Goal: a density of 4.323 g/cm³, within 0.200 g/cm³, among 12 crystals that contain silver. One candidate per run, calculated with PET-OMAD-S in UPET 0.3.1. The following table gives the mean atomic mass of every candidate, known in advance.

| candidate | mean atomic mass (u) |
|---|---|
| CdAg2 (I4/mmm) | 109 |
| BeAg2SiS4 (C2) | 48 |
| KNaAg4S3 (Cm) | 66 |
| Li2InAg (F-43m) | 59 |
| AgSbTe2 (R-3m) | 121 |
| AgSn (R-3m) | 113 |
| Cs2AgBiBr6 (P4/mmm) | 106 |
| GaAgTe2 (P-4m2) | 108 |
| MgAg (R-3m) | 66 |
| Ag3Au (P6_3/mmc) | 130 |
| Ca2AgAu (Heusler) | 96 |
| CsKAgAuCl6 (F-43m) | 69 |

Among crystals that contain silver, earlier results show that a higher mean atomic mass mostly goes with a higher density. This guides the choice of candidates. The search starts with Li2InAg, whose density comes out as 5.761 g/cm³. This is too high, so the next candidate has a lower mean atomic mass: BeAg2SiS4, with 48 u. It gives 4.215 g/cm³. This crystal is the match, found after two runs.